The question here is at which biaxial strain in the (0001) plane the mean nearest-neighbour distance of GeC (P3m1) reaches 1.9497 Å, within 0.0030 Å. Calculations with GFN1-xTB in tblite are used to answer it. Runs are possible at -4.5, -3, -1.5 and 0 % and at no other setting.

The search begins at 0 %. The result is 2.0034 Å. With the result too high, the choice of the next setting follows from the fact that stretching a crystal usually moves its atoms apart. Running -3 % gives 1.9658 Å. From the last two runs, a linear estimate places the target near -4.3 %. The run at -4.5 %, the nearest available setting, gives 1.9484 Å. This is within the tolerance, so the search ends here after three runs.